Searching crystals that contain germanium for a given minimum direct gap

The task is to pick, from 10 crystals that contain germanium, a crystal whose minimum direct gap is 3.5 eV, within 0.2 eV. The minimum direct gap is computed with HSE06 in VASP 6.6.1, one candidate after another. The atomic positions and cell shapes were taken from a prior PBEsol relaxation.

Here is the mean atomic mass of every candidate, which is already available.

```
candidate   structure  mean atomic mass (u)
ZrGeO4         I4_1/a                  38.0
HfGe2N4           R3m                  54.3
ZrGeO4           Cmmm                  38.0
SiGeN2O          P2_1                  28.9
GeTe              R3m                 100.1
Ge2N2O         Cmc2_1                  37.9
Si2Ge3Sn           Cm                  65.5
Ge3Pb5O8         Imm2                  86.4
Rb2GeSnBr6     P4/mmm                  84.2
HfGeO4       P2_12_12                  52.5
```

To choose the next candidate, it helps that for crystals that contain germanium a higher mean atomic mass has mostly gone with a smaller minimum direct gap in earlier results.

For the first calculation I took Si2Ge3Sn. The result is 1.3 eV. Too low, so the next choice is ZrGeO4 (I4_1/a), whose mean atomic mass is lower at 38.0 u. The result is 5.9 eV. A straight line through the last two results puts the target at a mean atomic mass of about 52.3 u. Of the remaining candidates, HfGeO4 is closest, at 52.5 u, and it gives 4.9 eV. Too high, so the next choice is HfGe2N4, whose mean atomic mass is higher at 54.3 u. The result is 2.2 eV. So the search stops here without a hit. From what we have computed and the rule we followed, the mean atomic mass of the wanted crystal should lie between 52.5 u and 54.3 u. None of the remaining untried candidates lies there, and the nearest value we found was 2.2 eV, for HfGe2N4.